Calculations with r2SCAN+D3(BJ) in VASP 6.6.1 were used to determine at which strain along [100] under uniaxial stress the transverse strain of TaNb2VO10 (Pm) comes to 0.61 %, within 0.06 %. Runs are available at -1.5, -0.75, +0.75 and +1.5 % and at no other settings, which means the setting in question can only be one of these.

The first run, at +0.75 %, gives -0.33 %. It is known that a crystal that is stretched in one direction usually shrinks across it. With the current value too low, this pointed the search toward -1.5 %, and the run there gave 0.61 %. This satisfies the tolerance, and the search is complete.